Searching crystals of space group I-4m2 that contain nitrogen for a target Young's modulus

Here, 11 crystals of space group I-4m2 that contain nitrogen are candidates. One of them should have a Young's modulus of 206 GPa, within 9 GPa. The candidates are calculated one by one with PET-OMat-S, using UPET. For each candidate, formation energy has already been calculated. The results are given in the table.

```
candidate,formation energy (eV/atom)
Hf4CN2,-1.372
Al2InAsN2,-0.402
In5As4N,-0.076
Ti2W2CN,-0.533
AlGa2P2N,-0.344
TiNbCN,-1.062
Al5In2N7,-0.968
AlGa2As2N,-0.201
Sc5In2N7,-1.176
Al2GaN3,-1.133
CaMgTa2N4,-1.073
```

The choice is guided by earlier results for crystals of space group I-4m2 that contain nitrogen. In these, a higher formation energy mostly went with a lower Young's modulus. The first candidate is CaMgTa2N4. Its Young's modulus comes out as 342 GPa. This is too high. So a crystal with a higher formation energy is taken next: Ti2W2CN, with -0.533 eV/atom. It gives 212 GPa. This is the crystal that was looked for, and the search ends.